## Searching among crystals that contain cadmium for a crystal with a given maximum zone-centre phonon frequency without LO shift

Problem: which of 11 crystals that contain cadmium has a maximum zone-centre phonon frequency without LO shift of 637 cm⁻¹, within 20 cm⁻¹? I calculate the maximum zone-centre phonon frequency without LO shift with SevenNet-l3i5 in SevenNet 0.13.0, one candidate at a time.

Here is the bulk modulus of each candidate as known from earlier calculations.

| candidate | structure | bulk modulus (GPa) |
|---|---|---|
| Ca2ZnCdSe4 | P4/mmm | 54 |
| Cd4CCl4 | I4/mmm | 60 |
| CdHg4Se5 | Imm2 | 44 |
| SrHf2CdO6 | Fm-3m | 166 |
| Cd2Hg2SeS3 | Cm | 50 |
| MgZn2CdSe4 | Amm2 | 45 |
| MgCdPb2As4 | I-4 | 49 |
| Cd4SiSnO8 | F-43m | 132 |
| Cd3Ni4Si3 | Pm | 100 |
| CdFe5O8 | F-43m | 147 |
| Cd6TeS5 | P3m1 | 49 |

Among crystals that contain cadmium, a higher bulk modulus has mostly gone with a higher maximum zone-centre phonon frequency without LO shift in earlier results, and this guides my choice. My first choice is Cd3Ni4Si3, which gives 390 cm⁻¹. The result is below the target. Next I try CdFe5O8, whose bulk modulus is higher (147 GPa), and obtain 638 cm⁻¹. The result is within the tolerance, so this is the crystal I wanted.